## A crystal with the wanted band gap among crystals that contain sulfur

Which of these 11 crystals that contain sulfur has a band gap of 0.631 eV, within 0.090 eV? I calculated the band gap one candidate at a time with mBJ in VASP. All structures come from an earlier relaxation with r2SCAN. Here is the known mean atomic mass for every candidate:

| candidate | mean atomic mass (u) |
|---|---|
| Zn3CdSeS3 (R3m) | 60.5 |
| Al3GaS6 (Cm) | 34.3 |
| BeAu2SnS4 (I-4) | 81.2 |
| MgSc4ZnS8 (F-43m) | 37.6 |
| AgHgAsS3 (Cc) | 79.9 |
| CaHgSO (P6_3mc) | 72.2 |
| InCdPS (R3m) | 72.6 |
| Zn4TeSe2S (I-42m) | 72.4 |
| SnS (Cmcm) | 75.4 |
| Cd5SeS4 (Imm2) | 76.9 |
| MgCd2SeS2 (Imm2) | 65.4 |

Among crystals that contain sulfur, a higher mean atomic mass has mostly gone with a smaller band gap in earlier results, so the search uses that as a guide.

1. First candidate: AgHgAsS3. Its band gap comes out at 1.781 eV.
2. Too high. Going to a higher mean atomic mass, I picked BeAu2SnS4 (81.2 u), which gives 0.640 eV.

This crystal fits the target of 0.631 eV. The search ends here.